**A search of crystals of two elements for a target Debye temperature**

Here we search 10 crystals of two elements for one with a Debye temperature of 219.0 K, accepting a deviation of 10.0 K. The calculations, made one candidate at a time, use PET-OMAD-S in UPET 0.3.1.

The table below gives the mean atomic mass of each candidate, which is known in advance.

```
candidate	mean atomic mass (u)
SiC (wurtzite)	20.0
Sc2Se3 (R-3c)	65.4
Ni3Ge (Cu3Au type)	62.2
Ag3Hg (Cu3Au type)	131.1
NbP2 (C2/m)	51.6
AgMo (Cmmm)	101.9
SiGe2 (C2/m)	57.8
LiPt2 (cubic Laves)	132.4
Cr3Mo (Fm-3m)	63.0
Sc2Fe (I4/mcm)	48.6
```

Among crystals of two elements, a higher mean atomic mass has mostly gone together with a lower Debye temperature in earlier results. This helps us decide which candidate to try next.

A first calculation is made for NbP2. The result is 532.3 K. We are above the target, so we look for a higher mean atomic mass. The choice falls on AgMo, with 101.9 u, which gives 313.6 K. Assuming a straight line through the two most recent points, the target should correspond to a mean atomic mass of about 123.7 u. We therefore calculate Ag3Hg, whose mean atomic mass of 131.1 u is closest, and obtain 215.7 K. Its value matches the target of 219.0 K within the tolerance, so this crystal is the one we sought.